Calculations with PBE in VASP were used to find the biaxial strain in the (001) plane that brings the in-plane stress of SrNbO3 (cubic perovskite) to -1.549 GPa within 0.400 GPa. The computed settings are restricted to -1, -0.5, +0.5 and +1 %.

The initial calculation at +1 % yields 3.364 GPa. The value obtained so far is too high, and more stretching needs more tensile stress. The search therefore moved to -0.5 %, where the result is -1.826 GPa. This meets the target within the tolerance, so the search terminates. The setting that would give exactly -1.549 GPa, interpolated between the runs, is about -0.420 %.